The biaxial strain in the (0001) plane at which Ti5Pt5Si2Ge3 (R3m) attains a minimum direct gap of 1.196 eV, within 0.004 eV, is sought through calculations with PBEsol in VASP 6.6.1. Results are available solely for -1.2, 0, +1.2 and +2.4 %.

A first calculation at +1.2 % yields 1.223 eV. The result exceeds the target, and a single run fixes no direction, so a trial at -1.2 % is made, giving 1.276 eV. By a straight line through the two latest runs, the target lies at about +2.4 %, so +2.4 % is next, giving 1.194 eV. The target of 1.196 eV is thus met within the tolerance.